Here we have 13 crystals that contain selenium, and we want the one whose mean nearest-neighbour distance is 2.975 Å, give or take 0.010 Å. The mean nearest-neighbour distance of each candidate gets calculated with PBE+D3(BJ) in the unnamed plane-wave code, one after the other. Here is the mean atomic mass of each candidate, which is already known:

| candidate | mean atomic mass (u) |
|---|---|
| TiSeS (P-3m1) | 52.97 |
| Mo4Te6SeS (Pm) | 105.04 |
| Sn5Se3S7 (P3m1) | 70.33 |
| In2Se3 (Pnma) | 93.31 |
| As2Se2S (C2/m) | 67.97 |
| LiGaSeS (P3m1) | 46.92 |
| Zr5Se3S7 (P3m1) | 61.16 |
| YNbSe4 (P-6m2) | 82.95 |
| Ga8Se5S3 (P3m1) | 65.55 |
| Ti2TeSeS2 (P3m1) | 61.07 |
| Sb2Te2Se (R3m) | 115.54 |
| FeSe2 (Pnnm) | 71.26 |
| NbW2Se3S3 (Cm) | 88.19 |

So for crystals that contain selenium, earlier results say the mean atomic mass and the mean nearest-neighbour distance mostly rise together. A higher mean atomic mass tends to mean a larger mean nearest-neighbour distance, and we pick on that basis. The first candidate is TiSeS, and it gives 2.476 Å. Below the target. Next is Sb2Te2Se, whose mean atomic mass is higher at 115.54 u, giving 2.968 Å. That matches 2.975 Å, so the search ends here after two runs.